In this exercise we search among 8 molybdenum vacancies in crystals that contain sulfur for one whose defect formation energy is 4.94 eV within 0.04 eV. Each candidate is calculated in turn with SevenNet-l3i5+D3(BJ) in SevenNet. We start from what earlier calculations have already established, namely the maximum shift of a host atom of each candidate, given in the table that follows.

```
candidate	crystal structure	defect	max. shift of a host atom (Å)
WMoTeS3	P3m1	Mo vacancy, cell of 23 atoms	0.06
Mo2TeSeS2	P3m1	Mo vacancy (next to 3 S and 3 Se), cell of 23 atoms	0.10
WMo3S8	Pmm2	Mo vacancy (site 2 of 3), cell of 23 atoms	0.06
Mo2SeS3	P3m1	Mo vacancy (next to 6 S), cell of 23 atoms	0.05
Mo4Se7S	P3m1	Mo vacancy (site 2 of 4), cell of 35 atoms	0.09
W2Mo2Se7S	P3m1	Mo vacancy (next to 3 S and 3 Se), cell of 35 atoms	0.10
WMoSe2S2	Pm	Mo vacancy (next to 2 S and 4 Se), cell of 23 atoms	0.10
Mo2Se3S	P3m1	Mo vacancy (next to 3 S and 3 Se), cell of 23 atoms	0.09
```

Earlier results for molybdenum vacancies in crystals that contain sulfur show that maximum shift of a host atom and defect formation energy mostly move in opposite directions, so that a larger maximum shift of a host atom tends to go with a smaller value of defect formation energy. We use this to guide the choice among the candidates.

The search opens with the Mo vacancy in Mo4Se7S, whose defect formation energy is 3.58 eV. We are below the target and therefore move to a smaller maximum shift of a host atom. For the Mo vacancy in Mo2SeS3, at 0.05 Å, we find 5.02 eV. The value lies above the target, so the next candidate should have a larger maximum shift of a host atom. We take the Mo vacancy in WMoTeS3, with 0.06 Å, and obtain 4.95 eV. With this result the search ends, since the crystal matches the target of 4.94 eV.